## Adjusting share of Ba replaced by Sr to reach a target volume per atom for BaO (rock salt)

The aim here is to find the share of Ba replaced by Sr for which BaO (rock salt) has a volume per atom of 19.911 Å³, to within 0.200 Å³. Calculations were carried out with LAMMPS at the rigid-ion Morse level. Runs are available at 0, 25, 50, 75 and 100 % and at no other settings.

A calculation at 75 % gives a value of 18.049 Å³.

Since the first value is below the target and its dependence on the setting is not yet known, a second run at 25 % was made. The result is 19.950 Å³. With the target of 19.911 Å³ now matched within the tolerance, the search ends after two runs.